This search covers 10 crystals that contain germanium, and the aim is a minimum direct gap of 2.942 eV within 0.090 eV. Candidates are calculated one by one with vdW-DF-cx in SIESTA 5.4.2. The crystal structures had been relaxed with PBEsol before these calculations.

The following table gives the mean atomic mass of each candidate, which is already known.

| candidate | structure | mean atomic mass (u) |
|---|---|---|
| MgGeN2 | Pna2_1 | 31.2 |
| Zn2SiGeN4 | P2_1 | 35.9 |
| Ru8Si7Ge | R3 | 67.4 |
| SiGeSn2O8 | I-4 | 38.8 |
| ZnGeN2 | Pna2_1 | 41.5 |
| Si2GeSnO8 | Pm | 31.3 |
| Si3Ge2C3 | Fmm2 | 33.2 |
| GeO2 | rutile | 34.9 |
| Si3GeSn | Cm | 55.1 |
| Al4GeO8 | C2/m | 23.7 |

Earlier results for crystals that contain germanium show that those with a higher mean atomic mass mostly have a smaller minimum direct gap, and this guides the choice. First in line is GeO2, whose minimum direct gap is 1.299 eV. This is too low, so a crystal with a lower mean atomic mass is next: Al4GeO8, with 23.7 u. It gives 3.810 eV. From a linear estimate through the last two results, the target lies near a mean atomic mass of 27.6 u. The closest remaining candidate is MgGeN2, at 31.2 u, which gives 2.855 eV. This crystal is the one the search was looking for, found after three runs.